# Searching crystals that contain gallium for a wanted effective hole mass

Here we search among crystals. There are 9 crystals that contain gallium to choose from. We want an effective hole mass of 0.208 mₑ (within 0.005 mₑ). Each calculation uses VASP 6.6.1 with TASK and covers one candidate. Before these calculations, each structure was relaxed with r2SCAN. The table below lists the minimum direct gap for each candidate. These values come from earlier calculations.

| candidate | minimum direct gap (eV) |
|---|---|
| Ga2Se2S (Imm2) | 2.7 |
| GaIn2SbAs2 (I-4m2) | 0.3 |
| Ga2BP3 (I-4m2) | 1.2 |
| GaBAsP (Pmm2) | 0.9 |
| AlGaSbAs (P3m1) | 0.4 |
| AlGa5As2P4 (P3m1) | 1.8 |
| AlGa4In3As8 (Pm) | 0.8 |
| AlGa4P5 (I-4m2) | 2.4 |
| AlGa3Sb2As2 (Cmm2) | 1.0 |

We can use a trend seen in crystals that contain gallium. Those with a larger minimum direct gap mostly have a larger effective hole mass.

1. We start with AlGa4In3As8. The result is 0.180 mₑ.
2. To bring the value up, the next candidate has a larger minimum direct gap: GaBAsP (0.9 eV). The result is 0.211 mₑ.

This crystal is the one we were looking for.